# Matching a required minimum direct gap within single layers

Among 10 single layers, a minimum direct gap of 4.2 eV, within 0.1 eV, is sought. Each candidate is calculated in turn with rVV10 in the unnamed plane-wave code.

The table gives the mean nearest-neighbour distance of every candidate from earlier calculations.

| candidate | mean nearest-neighbour distance (Å) |
|---|---|
| CrW2MoO12 | 1.75 |
| ZrTiP2Cl2 | 2.51 |
| PtSnSe4 | 2.60 |
| Bi3SbTe5Se | 3.03 |
| GaSe | 2.49 |
| Sc2TeSe2 | 2.72 |
| Hf2TiSe4S2 | 2.58 |
| Sc4Te5Se | 2.82 |
| Al2Si4O11 | 1.64 |
| TiGeTe6 | 2.83 |

Among single layers, those with a larger mean nearest-neighbour distance have mostly had a smaller minimum direct gap in earlier results, and the search uses this.

The search starts with GaSe, which gives 1.8 eV.

The result lies below the target, so Al2Si4O11 is tried next, as its mean nearest-neighbour distance is smaller (1.64 Å). It gives 4.2 eV.

The result is within the tolerance. This crystal is the one sought, found after two runs.